Finding the pressure that gives NbCu2 (P6_422) the wanted lattice parameter c

What we want is the pressure at which NbCu2 (P6_422) has a lattice parameter c of 6.981 Å, give or take 0.003 Å. To find it, we run PBE calculations in Quantum ESPRESSO. The runs available to us cover 0, 1.5, 3 and 4.5 GPa, and nothing in between.

Our first run is at 0 GPa, and it returns 7.024 Å.

With the value too high, and given that pressure usually shortens the lattice parameters, the next setting to try is 3 GPa. It gives 6.981 Å. Here the result is inside the tolerance, and the search is done after two runs.